We look for a crystal with a volume per atom of 14.3 Å³, allowing 0.2 Å³, among 12 crystals that contain hafnium. One candidate at a time is calculated with r2SCAN in VASP 6.6.1. Each candidate's mean atomic mass is known from the start and appears in the following table.

```
candidate  structure  mean atomic mass (u)
Zr5HfC6         C2/m                    59
ZrHf2SiO8       C222                    50
HfSnO3           R3m                    69
HfTaSiO6        Imm2                    54
BaHf2PbO6     P4/mmm                    80
MgHfIn2O6      P-3m1                    53
CeHfO4        P4/mmm                    64
HfBe2         P6/mmm                    66
Mg2HfGeO6         R3                    40
HfTa2WC4         R3m                    97
HfRuN             Pm                    98
Hf7VSi8         Pmmm                    95
```

For crystals that contain hafnium, previous results suggest a simple guide: where the mean atomic mass is higher, the volume per atom is mostly larger as well. The candidates are picked with this in mind.

The search starts with ZrHf2SiO8, which gives 12.5 Å³.

The value is too low. A higher mean atomic mass should help, so HfSnO3 (69 u) is next. Its result is 14.2 Å³.

This is close enough to 14.3 Å³, so this crystal is the answer to the search.